Which pressure gives Se (C2/m) a lattice parameter a of 7.3935 Å? A deviation of up to 0.0200 Å is accepted. The lattice parameter a is calculated with rVV10 in the unnamed code. The available settings are 0, 1, 2 and 3 GPa. No others can be computed.

A first calculation at 2 GPa gives 7.0648 Å. The value so far is too low. Since pressure usually shortens the lattice parameters, the next setting is 1 GPa. It gives 7.2123 Å. Assuming a straight line through the last two runs, the target falls at about -0.2 GPa. The nearest setting, 0 GPa, gives 7.4059 Å. Close enough to the target of 7.3935 Å. The search ends after three runs.

The runs, in the order they were carried out, are collected here.

| pressure (GPa) | a (Å) |
|---|---|
| 2 | 7.0648 |
| 1 | 7.2123 |
| 0 | 7.4059 |